The density of KAgBr2 (P-3m1) should come to 4.82 g/cm³, within 0.02 g/cm³. Runs with PBEsol in GPAW search for the pressure that gives it. Calculations can be done at 0, 1, 2 and 3 GPa and at no other settings.

The search starts at 0 GPa, which gives 4.54 g/cm³.

The current result is too low. This points to 2 GPa, because pressure raises the density, and the run at 2 GPa gives 4.82 g/cm³.

The target, 4.82 g/cm³, is reached within tolerance, so the search ends here after two runs.